In this example we have 11 point defects in crystals that contain yttrium and want to find one whose defect formation energy is 8.689 eV, within 0.500 eV. The defect formation energy is calculated for one candidate at a time, using PET-OMat-S in UPET. Before we start, it helps to look at what earlier calculations tell us. The following table gives the outward shift of the neighbours for each candidate.

| candidate | crystal structure | defect | mean outward shift of neighbours (Å) |
|---|---|---|---|
| YAl2In2N5 | R3m | Al-on-In antisite (site 2 of 2), cell of 40 atoms | -0.15 |
| YTaSi2O8 | I-4m2 | Si vacancy (site 2 of 2), cell of 35 atoms | 0.13 |
| Y3Sc2InN6 | P2/m | Y vacancy (site 1 of 2), cell of 23 atoms | 0.12 |
| Y3Sc5N8 | Pmm2 | Sc-on-Y antisite (site 1 of 2), cell of 32 atoms | -0.06 |
| YClO | P4/nmm | Cl vacancy, cell of 23 atoms | -0.05 |
| YNbB4 | Pmmm | Nb vacancy, cell of 23 atoms | 0.02 |
| YNiSb | half-Heusler | Ni-on-Sb antisite, cell of 24 atoms | 0.06 |
| YSc3O6 | R3 | Sc vacancy (site 3 of 3), cell of 39 atoms | 0.24 |
| YSc3InN5 | Cm | N vacancy (next to 4 Sc and 2 Y), cell of 29 atoms | 0.07 |
| YCu3Te3 | R-3 | Y vacancy, cell of 27 atoms | -0.02 |
| YNbMo4 | F-43m | Nb-on-Y antisite, cell of 24 atoms | -0.04 |

We can let earlier results guide the search. Among point defects in crystals that contain yttrium, those with a larger outward shift of the neighbours have mostly also shown a higher defect formation energy. A first calculation for the Ni-on-Sb antisite in YNiSb gives 3.522 eV. The result is too low. Following our rule, we turn to the Si vacancy in YTaSi2O8, which has a larger outward shift of the neighbours of 0.13 Å, and obtain 13.459 eV. Estimate by straight line: outward shift of the neighbours ≈ 0.10 Å. Next the Y vacancy in Y3Sc2InN6 (0.12 Å): 8.639 eV. That is close enough to 8.689 eV, which makes this crystal the one we wanted. We needed three runs to find it.